For Al6PN5 (P3m1), the task is to find the biaxial strain in the (0001) plane at which the in-plane stress equals -4.970 GPa to within 0.500 GPa. The runs below are PBEsol calculations done in VASP 6.6.1. Keep in mind that the settings are fixed in advance. Only -2, -1, +1 and +2 % can be used.

A first calculation at +2 % yields 5.805 GPa. At this point the value is too high. It is known that more stretching needs more tensile stress, so the search moves to +1 %. The result there is 3.049 GPa. If we draw a straight line through the last two results, it meets the target at roughly -1.9 %. We use the closest setting, -2 %, and obtain -5.047 GPa. This is within the tolerance, so the search ends after three runs.